Which of these 12 crystals of three elements has a formation energy of -2.07 eV/atom, within 0.09 eV/atom? I answered this with PBE calculations in VASP, one candidate after another. From earlier calculations I already have the mean nearest-neighbour distance for every candidate, listed below.

| candidate | structure | mean nearest-neighbour distance (Å) |
|---|---|---|
| Fe2SO | R-3m | 2.236 |
| ZrNbN2 | P-3m1 | 2.244 |
| VWO5 | Pmma | 1.893 |
| TiCo2Ag | P-6m2 | 2.545 |
| MnCoP | Pnma | 2.258 |
| RbAgF3 | I4/mcm | 2.349 |
| Hg5Te4S | I4/mmm | 2.894 |
| NaHgCl3 | cubic perovskite | 2.874 |
| LiNbO3 | cubic perovskite | 2.140 |
| Na6CO | P-6m2 | 2.542 |
| In3SbN2 | I-4m2 | 2.336 |
| Al4GaAs5 | Imm2 | 2.482 |

Among crystals of three elements, a larger mean nearest-neighbour distance has mostly gone with a higher formation energy in earlier results, so I let that guide which candidate to try. Starting with Fe2SO, I obtain a formation energy of -0.47 eV/atom. The result is too high. Next is VWO5, whose mean nearest-neighbour distance is smaller at 1.893 Å, and it gives -2.12 eV/atom. So this is the one, found after two runs.